**Screening crystals of space group C2/m for a target formation energy**

The aim is to find, among 16 crystals of space group C2/m, a crystal whose formation energy is within 0.070 eV/atom of −0.788 eV/atom. Each candidate is calculated in turn with r2SCAN in VASP. Values of mean nearest-neighbour distance for all candidates, taken from earlier calculations, are as follows.

```
candidate    mean nearest-neighbour distance (Å)
AlGa2Au3O6                                  1.98
CsRbCu2S4                                   2.51
NaLi3C2O6                                   1.55
CsCrCl3                                     2.64
Hf2TaNbC4                                   2.26
SnBiSbTe4                                   2.99
Cr5Te8                                      2.72
CaCu2Sn2                                    2.67
TiNb2Al9                                    2.70
Sc2AlGa2N5                                  2.07
HfNb5N6                                     2.18
TiW2SnS8                                    2.43
TiSn3Te4S4                                  2.65
Cd3SnTe2Se2                                 2.89
ZrHf2NbO8                                   2.06
HgSn2C3N6                                   1.46
```

Among crystals of space group C2/m, a larger mean nearest-neighbour distance has mostly gone with a higher formation energy in earlier results. The choice is guided by this. The search begins with Cd3SnTe2Se2, with a formation energy of −0.472 eV/atom. Too high. The next candidate has a smaller mean nearest-neighbour distance: TiNb2Al9, at 2.70 Å, gives −0.468 eV/atom. The result for TiNb2Al9 moved away from the target, against the rule of thumb, so the mean nearest-neighbour distance is not all that counts. The search continues. Since the result is too high, we turn to a smaller mean nearest-neighbour distance and take CsRbCu2S4 (2.51 Å). It gives −0.696 eV/atom. Linearly, the last two results point to a mean nearest-neighbour distance of about 2.43 Å. Among the remaining candidates, TiW2SnS8 (2.43 Å) is closest. It gives −0.764 eV/atom. This result is within tolerance of the target, so this is the crystal sought.